Which pressure gives CdHgSeS (R3m) a volume per atom of 25.97 Å³, to within 0.08 Å³? Calculations with Stillinger-Weber in LAMMPS are used to find out. Consider only 0, 1, 2 and 4 GPa, since runs at any other setting are not possible here.

We begin at 0 GPa and obtain 26.43 Å³. With the value too high, the next setting is chosen on the side indicated by the fact that pressure lowers the volume per atom. This is 1 GPa, and the result is 25.98 Å³. The result is within the tolerance of the target value, so no further run is needed. The search took two runs.